Pressure as a means of setting the volume per atom of CoMo2 (fluorite)

Calculations with PBEsol in VASP are used to locate the pressure at which the volume per atom of CoMo2 (fluorite) reaches 15.13 Å³ to within 0.02 Å³. Runs are limited to 0, 1.5, 3, 4.5 and 6 GPa, and no intermediate settings are available.

The first run, at 0 GPa, gives 15.17 Å³.

So far the value is too high. It is known that pressure lowers the volume per atom. The search therefore moves to 1.5 GPa, which gives 15.08 Å³. None of the available settings gives a result within the tolerance of the target value. The target, 15.13 Å³, lies between the results for 0 GPa and 1.5 GPa, which are adjacent settings. The closest result is 15.17 Å³, for 0 GPa, and a straight line between the two results meets the target at about 0.7 GPa.